For Co2NiPt (Cmmm), the question is which strain along [001] under uniaxial stress gives a density of 13.13 g/cm³, to within 0.01 g/cm³. It is answered with EAM calculations in LAMMPS 22 Jul 2025. Calculations are restricted to -2.25, -1.5, -0.75 and 0 %, with no values in between.

The first run, at −1.5 %, gives 13.18 g/cm³.
With the result too high and given that stretching a crystal usually lowers its density, the search moves to −0.75 %: 13.15 g/cm³.
A linear estimate from the last two runs puts the target near −0.25 %. The closest setting available, 0 %, gives 13.12 g/cm³.
This is within the tolerance, so the search ends.